## Data on Co2Ni2RuSi10 (I4mm): pressure and the resulting density

Runs with PET-MAD-S 1.6 in UPET are used to find the pressure at which Co2Ni2RuSi10 (I4mm) has a density of 5.329 g/cm³, to within 0.020 g/cm³. Calculations are available only at the following settings: 0, 4, 8 and 12 GPa.

The first setting tried is 8 GPa, and the value there is 5.439 g/cm³.

The next run uses 0 GPa and gives 5.194 g/cm³. This choice follows from the value so far being too high, since pressure raises the density.

On a straight line through the two latest runs, the target falls at about 4.4 GPa. At 4 GPa, the nearest setting, the value is 5.322 g/cm³.

This value is acceptable, being within the tolerance, and the search concludes with three runs in all.